Which of the crystals with the cubic perovskite structure has the lattice parameter a we need

I looked for one of 12 crystals with the cubic perovskite structure with a lattice parameter a of 4.4160 Å within 0.0700 Å, calculating the candidates one by one with PBE in VASP. The mean atomic mass of each candidate, which was already available, is shown in the table that follows.

\begin{tabular}{lr}
\hline
candidate & mean atomic mass (u) \\
\hline
GaPbI3 & 131.5 \\
PdRuGe3 & 85.1 \\
BaWF3 & 75.6 \\
PtRuSe3 & 106.6 \\
DyMgSb3 & 110.4 \\
CaScSi3 & 33.9 \\
KTaO3 & 53.6 \\
SmGaTe3 & 120.6 \\
KFeF3 & 30.4 \\
RbCrCl3 & 48.8 \\
LiBC3 & 10.8 \\
YNbSe3 & 83.7 \\
\hline
\end{tabular}

Within crystals with the cubic perovskite structure, earlier results point to a larger lattice parameter a for those with a higher mean atomic mass in most cases, so I used that as a guide.

The search began with SmGaTe3, giving 5.3614 Å. That is too high, so the next candidate had a lower mean atomic mass: BaWF3, at 75.6 u. It gave 4.4036 Å. So this is the crystal in question, and the search ended after two runs.